Which crystal should we pick? The candidates are 13 sheets that contain sulfur. The goal is an electron affinity of 4.312 eV, within 0.050 eV. We compute the electron affinity of each candidate separately, with LDA in VASP 6.6.1. All structures had already been relaxed with PBE+D3(BJ). The calculations here used those structures. Each candidate's band gap is known from earlier calculations. The table lists them.

```
candidate,form,band gap (eV)
ZnCdP2S6,2 layers,1.9
HfSnS4,single layer,0.2
PtSnSe2S2,2 layers,0.7
SnS2,3 layers,1.3
Bi2Te2S,2 layers,0.5
As2S3,2 layers,1.6
InS,3 layers,1.7
ZrHf2Se3S3,2 layers,0.5
As4Se3S3,single layer,0.8
HfTeS,single layer,0.0
NbBiSe2S2,single layer,0.2
Hf4Se3S5,3 layers,0.6
MoS2,2 layers,1.2
```

Among sheets that contain sulfur, a larger band gap mostly goes with a smaller electron affinity. This guides our choice. We start with PtSnSe2S2. The result is 5.228 eV. Above the target, so the next candidate should have a larger band gap. As2S3, at 1.6 eV, gives 4.281 eV. This crystal meets the target, 4.312 eV, and we stop after two runs.